The volume per atom of SiSn (P-6m2) is to reach 28.879 Å³ within 0.050 Å³. The biaxial strain in the (0001) plane needed is found by calculations with PBE in CP2K. Runs are possible only at 0, +0.75, +1.5 and +2.25 %.

First run at 0 % gives 28.190 Å³. The value so far is too low. Since stretching a crystal usually gives it more volume, the next setting is +0.75 %, which gives 28.551 Å³. The last two runs, joined by a straight line, put the target near +1.43 %. At +1.5 %, the closest setting available: 28.906 Å³. The search is complete after three runs, as this result lies within tolerance.